Which of 8 crystals with the wurtzite structure has a band gap of 3.699 eV, within 0.100 eV? Candidates are calculated one at a time with GLLB-SC in GPAW 26.7.0. Structure relaxation was done separately, with HSE06. The mean atomic mass is available for all candidates beforehand:

| candidate | mean atomic mass (u) |
|---|---|
| SiGe | 50.4 |
| CdSe | 95.7 |
| ZnTe | 96.5 |
| InP | 72.9 |
| CdTe | 120.0 |
| CdS | 72.2 |
| MgSe | 51.6 |
| AlN | 20.5 |

Among crystals with the wurtzite structure, earlier results show that a higher mean atomic mass mostly goes with a smaller band gap. This guides the choice of candidates. First, CdSe is calculated. Its band gap is 1.449 eV. Since the value is too low, the next candidate is MgSe, whose mean atomic mass is lower (51.6 u). Result: 4.992 eV. From a straight line through the last two runs, the target lies near a mean atomic mass of 67.7 u. CdS (72.2 u) is nearest among the rest and gives 2.384 eV. After three runs, the search stops with no crystal found. The results and the guiding rule place the required mean atomic mass between 51.6 u and 72.2 u. None of the remaining candidates lies there, and the nearest value obtained is 4.992 eV, for MgSe.